**Finding the biaxial strain in the (001) plane that gives SiSn3O8 (Immm) a chosen volume per atom**

The task is to find the biaxial strain in the (001) plane at which the volume per atom of SiSn3O8 (Immm) reaches 11.633 Å³, within 0.020 Å³. Calculations with PBE in SIESTA answer it. The search is limited to 0, +0.75, +1.5 and +2.25 %. Runs cannot be made at any other setting.

At +0.75 %, the first calculation gives 11.770 Å³. The value so far is too high. It is known that stretching a crystal usually gives it more volume. The next setting is therefore 0 %. It gives 11.629 Å³. The result meets the target of 11.633 Å³ within the tolerance. The search stops after two runs.